# The band gap of crystals of space group R-3c that contain oxygen and a search for a target value

Which of 12 crystals of space group R-3c that contain oxygen has a band gap of 8.6 eV, within 0.2 eV? I calculate the band gap with PBE0 in VASP, one candidate at a time. All structures come from an earlier relaxation with PBEsol.

The table below gives the mean atomic mass of each candidate, which is known in advance.

\begin{tabular}{lr}
\hline
candidate & mean atomic mass (u) \\
\hline
Ga2O3 & 37 \\
Al2O3 & 20 \\
LaScO3 & 46 \\
TiZnO3 & 32 \\
Sc2O3 & 28 \\
InBO3 & 35 \\
Y2O3 & 45 \\
ScBO3 & 21 \\
YAlO3 & 33 \\
AlBO3 & 17 \\
LaAlO3 & 43 \\
TiHgO3 & 59 \\
\hline
\end{tabular}

Among crystals of space group R-3c that contain oxygen, a higher mean atomic mass mostly goes with a smaller band gap, as earlier results show. This tells me which candidate to try.

The first candidate is LaAlO3. Its band gap comes out as 6.3 eV. Since the value is too low, I choose a crystal with a lower mean atomic mass, namely ScBO3 at 21 u. Its result is 7.1 eV. To bring the value up, I go to a crystal with a lower mean atomic mass: AlBO3 (17 u). It gives 8.6 eV. This is the crystal I was looking for, so the search ends here.